Calculations with EAM in LAMMPS, carried out for one candidate at a time, are used to find which of 9 films with (0001) faces has a surface energy of 3.021 J/m² within 0.080 J/m².

Values of mean nearest-neighbour distance for the candidates, obtained in earlier calculations, are collected in the table below.

| candidate | crystal structure | film | mean nearest-neighbour distance (Å) |
|---|---|---|---|
| Ag(0001) | hcp | 7.3 Å | 2.869 |
| Ru(0001) | hcp | 4.3 Å | 2.682 |
| AgAu2(0001) | CdI2 type | 21.1 Å | 2.844 |
| Zr2Ta3(0001) | R-3m | 9.8 Å | 2.822 |
| TiW4(0001) | R-3m | 13.8 Å | 2.704 |
| TiTa2(0001) | P-3m1 | 11.3 Å | 2.750 |
| ReW4(0001) | R-3m | 9.1 Å | 2.664 |
| W2Mo5(0001) | R-3m | 19.0 Å | 2.697 |
| NiPt2(0001) | CdI2 type | 6.5 Å | 2.508 |

Earlier calculations on films with (0001) faces indicate that mean nearest-neighbour distance and surface energy mostly move in opposite directions: a larger mean nearest-neighbour distance usually accompanies a lower surface energy. The candidates are chosen accordingly.

TiTa2(0001) is taken first and gives 2.355 J/m². This is too low, so a crystal with a smaller mean nearest-neighbour distance is taken next: Ru(0001), whose mean nearest-neighbour distance is 2.682 Å. It gives 3.031 J/m². This crystal thus meets the target of 3.021 J/m² within the tolerance and ends the search after two runs.